Using r2SCAN in VASP 6.6.1, we will search for the strain along [0001] under uniaxial stress at which the volume per atom of CaTiMoO6 (P312) comes to 12.45 Å³, allowing a deviation of 0.02 Å³. For this question, the allowed settings are -2, -1, 0, +1 and +2 %. A run at any other setting is not possible.

At 0 %, the first run comes out at 12.63 Å³. So far the value is too high. Since stretching a crystal usually gives it more volume, the next setting should lie on the side this points to, so we try -1 %. It gives 12.54 Å³. From the last two runs, a linear estimate puts the target at roughly -2.0 %. We take -2 %, the nearest available setting, and obtain 12.46 Å³. This result is close enough to the target of 12.45 Å³, and the search stops here after three runs.

Below, each run from the steps above appears once, in the same order as in the text.

```
strain (%)  volume per atom (Å³)
0                          12.63
-1                         12.54
-2                         12.46
```